The question is at which biaxial strain in the (001) plane the density of Ni2Pt2SiGe3 (Pm) comes to 10.798 g/cm³, within 0.020 g/cm³. It was answered by calculations with PBEsol using VASP. The settings available for the runs are limited to -2, -1, 0, +1 and +2 %.

A first run was made at 0 % and gave 10.890 g/cm³.

Because stretching a crystal usually lowers its density, a value that is too high indicates on which side the next setting should lie. Accordingly, +1 % was tried, with a result of 10.802 g/cm³. With this, the target was reached to within the tolerance after two runs in total.